Question: which of 16 crystals that contain oxygen has a volume per atom of 13.2 Å³, within 0.4 Å³? The volume per atom is calculated with PBE+D3(BJ) in VASP, one candidate at a time.

The mean atomic mass is known for all of them. It is listed below.

```
candidate              structure  mean atomic mass (u)
LaTaNO2                     Imma                 73.17
Hf2Pd2Se2Br2O3              P6mm                 85.05
ZrO                       P4/nmm                 53.61
BaO                    rock salt                 76.66
HfPbO3          cubic perovskite                 86.74
CoO                     wurtzite                 37.47
MgH2O2                     P-3m1                 11.66
KSrHfNbO6                  F-43m                 49.41
PbO2                      rutile                 79.73
PbO                         Pbcm                111.60
TiZnO3                       R-3                 32.25
BaZrO3          cubic perovskite                 55.31
FeO                    rock salt                 35.92
BiPO                        P3m1                 85.32
AsPH8C4S2O                   P-1                 14.24
HfSiO4                  I4_1/amd                 45.10
```

Among crystals that contain oxygen, earlier results link the two properties. When the mean atomic mass is higher, the volume per atom is mostly larger. The choice follows this.

The search begins with BaZrO3, whose volume per atom is 14.9 Å³. Too high. Next comes a crystal with a lower mean atomic mass, KSrHfNbO6 (49.41 u). Result: 13.4 Å³. The result is within the tolerance. The search ends with this crystal.